Among 9 crystals of space group C2, a crystal with a volume per atom of 28.218 Å³, within 0.600 Å³, was sought. Candidates were calculated one after another with r2SCAN in the unnamed code.

The search made use of the mean atomic mass, known for every candidate, as listed in the following table.

```
candidate     mean atomic mass (u)
Ca3Mg3N4                      24.9
AlAgSiTe2Se2                  82.3
Li2Ga2SeS3                    41.1
Sn9Pb                        127.6
NaLi3Nb4O12                   30.4
YScTa2O8                      52.0
Al2Ga4PN5                     36.2
NaLiIn4Ag2S8                  60.1
V2Mo8Si3Ge3                   73.2
```

In selecting candidates, I relied on the trend found earlier for crystals of space group C2: those with a higher mean atomic mass mostly showed a larger volume per atom. Starting with Ca3Mg3N4, the volume per atom was found to be 15.105 Å³. The result was too low. A candidate with a higher mean atomic mass was therefore chosen, AlAgSiTe2Se2 at 82.3 u, and it gave 28.052 Å³. The search therefore ended with this crystal, which came within the tolerance of the target.